We want to find the strain along [11-20] under uniaxial stress at which Sn2TeS3 (R-3m) has a uniaxial stress of −1.16 GPa, to within 0.10 GPa. The calculations use PET-OMAD-S in UPET 0.3.1. Only the settings -2, -1, +1 and +2 % can actually be computed here.

A first run at +2 % comes out at 0.95 GPa. So far the result is too high. We know that more stretching needs more tensile stress. That points us to −1 %, and this run gives −0.55 GPa.

A straight line through the last two runs reaches the target at about −2.2 %. The nearest available setting is −2 %, and it gives −1.09 GPa. That is within the tolerance, so the search ends here after three runs.